Our goal is a volume per atom of 13.182 Å³ for ZrWSiN (R3m), within 0.050 Å³, and the setting we can change is the pressure. We find it by running LDA calculations in the unnamed code. The settings available to us are limited to 0, 5, 10, 15 and 20 GPa, so the search has to stay within these values.

To start, we run the calculation at 20 GPa. It gives 12.678 Å³. At this point the result is too low. Here a basic fact helps us: pressure lowers the volume per atom. Following it, we choose 15 GPa for the next run and obtain 12.902 Å³. The last two runs define a straight line, and that line reaches the target near 8.7 GPa. The closest setting on offer is 10 GPa. It gives 13.148 Å³. This is within the tolerance, so we stop. In total the search needed three runs.

It helps to see all the runs side by side, so they are summarized below in the order in which they were done.

| pressure (GPa) | volume per atom (Å³) |
|---|---|
| 20 | 12.678 |
| 15 | 12.902 |
| 10 | 13.148 |